Out of 13 films that contain indium, we want the one with an ionisation energy of 5.192 eV, within 0.090 eV. Candidates are calculated in turn with LDA, using CP2K. We used structures already relaxed with PBE and did not relax them again. We already have the band gap for all candidates from earlier calculations. Here they are.

```
candidate       crystal structure                    film  band gap (eV)
In2O3(0001)                  R-3c                   7.4 Å            1.4
GaInAsP(100)               Pmn2_1                   6.2 Å            0.6
Al3InP4(11-20)               P3m1                   9.9 Å            1.6
LaInCu2O4(010)               C2/m                   7.3 Å            1.3
InAgS2(11-20)                R-3m                   7.6 Å            2.4
InN(110)              zinc blende                   8.9 Å            0.4
In2PN(110)                      –   8 Å, N at the surface            0.2
Al5InN6(10-10)               P31m                   4.8 Å            1.7
In2SbP(110)                     –  8 Å, Sb at the surface            0.5
AlInBi2(11-20)               R-3m                   4.3 Å            0.2
GaInO3(001)                  C2/m                  17.9 Å            0.4
In5AsP4(100)                I-4m2                   8.5 Å            1.0
GaInSbAs(100)                Pmm2                  15.3 Å            0.2
```

Earlier results for films that contain indium show that those with a larger band gap mostly have a higher ionisation energy. We use this to choose the next candidate.

First up is In2O3(0001), which gives 7.075 eV.

Too high. We move to a smaller band gap and take In2PN(110), with 0.2 eV, which gives 5.194 eV.

This is the crystal we were after, found after two runs.